Among 14 crystals of space group Fmmm, one with a maximum zone-centre phonon frequency without LO shift of 179 cm⁻¹ (tolerance 10 cm⁻¹) is sought. The maximum zone-centre phonon frequency without LO shift is calculated candidate by candidate using SevenNet-0 in SevenNet.

Known values of mean atomic mass for the candidates are as follows.

| candidate | mean atomic mass (u) |
|---|---|
| VW2Si6 | 65.2 |
| SrSbBr | 96.4 |
| NbMo2 | 94.9 |
| BaSbBr | 113.0 |
| W2MoSi6 | 70.2 |
| Ta2W | 181.9 |
| TiSiO4 | 23.3 |
| GaInTeSe | 97.8 |
| Ti3Mn4Mo | 57.4 |
| NbW2Si6 | 69.9 |
| Rb2Cu3S4 | 54.4 |
| WMo2 | 125.2 |
| CoNiB | 42.8 |
| TaW2 | 182.9 |

Candidates are picked using a trend seen in earlier results for crystals of space group Fmmm, where a higher mean atomic mass mostly goes with a lower maximum zone-centre phonon frequency without LO shift.

The first candidate is CoNiB, with a maximum zone-centre phonon frequency without LO shift of 501 cm⁻¹. This is too high, so a crystal with a higher mean atomic mass is tried next: GaInTeSe, whose mean atomic mass is 97.8 u. It gives 238 cm⁻¹. Drawing a straight line through the two latest results gives a mean atomic mass of about 110.1 u. BaSbBr, with 113.0 u, is the nearest of those remaining and gives 192 cm⁻¹. A linear estimate from the last two results points to a mean atomic mass of roughly 117.3 u. The closest remaining candidate is WMo2, at 125.2 u, which gives 179 cm⁻¹. This crystal is therefore the one that was looked for, and no further candidates need checking.